# The pressure that brings K2CdHgCl6 (P4/mmm) to a chosen lattice parameter c

The lattice parameter c of K2CdHgCl6 (P4/mmm) should come to 10.108 Å, within 0.020 Å. The question is which pressure achieves this, and PBEsol calculations in GPAW settle it. Runs were possible at a fixed set of values, namely 0, 1.5, 3 and 4.5 GPa.

At 0 GPa, the first calculation yields 10.403 Å.
So far the value is too high. Physics tells us that pressure usually shortens the lattice parameters. That points the search toward 1.5 GPa. The run there gives 10.265 Å.
Following a straight line through the last two points leads to about 3.2 GPa. The nearest setting on offer is 3 GPa, and it yields 10.152 Å.
The value moved toward the target but did not reach it. The next run, at 4.5 GPa, goes further. It gives 10.054 Å.
Here the search comes up empty. The target of 10.108 Å falls between the results of the neighbouring settings 3 GPa and 4.5 GPa. Neither one is close enough. 3 GPa comes nearest, with 10.152 Å. Interpolating in a straight line suggests the target would be reached at about 3.7 GPa.